**Tuning the volume per atom of LaYAl2O6 (R32) by strain along [0001] under uniaxial stress**

For LaYAl2O6 (R32), the strain along [0001] under uniaxial stress is sought at which the volume per atom equals 10.39 Å³ within a tolerance of 0.01 Å³. The volume per atom is calculated with PBEsol using VASP. Calculations are available only at -2, -1, 0, +1 and +2 %.

At 0 %, the starting point, the calculation gives 10.46 Å³. Stretching a crystal usually gives it more volume, as is known. As the value so far is too high, the search continues with -2 %, which produces 10.33 Å³. A linear estimate from the last two runs places the target at about -1.1 %. The run is made at -1 %, the nearest available setting, and gives 10.39 Å³. This is within the tolerance of the target, and the search ends here.